# Tuning the density of states near the Fermi level of TaN (WC type) by thickness of a film with (11-20) faces

For TaN (WC type), we seek the thickness of a film with (11-20) faces giving a density of states near the Fermi level of 0.52 states/eV per atom, with a tolerance of 0.01 states/eV per atom, from PBE calculations carried out in CP2K. Calculations are available only at 4.4, 5.9, 7.4 and 8.9 Å.

A first run at 4.4 Å returns 1.09 states/eV per atom. Because the first run, at the end of the range, produced a value above the target, the search continued on the only side left. The run at 7.4 Å gave 0.54 states/eV per atom. Since the last step approached the target without reaching it, we go further, to 8.9 Å, and obtain 0.52 states/eV per atom. The run at 8.9 Å gives 0.52 states/eV per atom, which meets the target of 0.52 states/eV per atom. The search took three runs.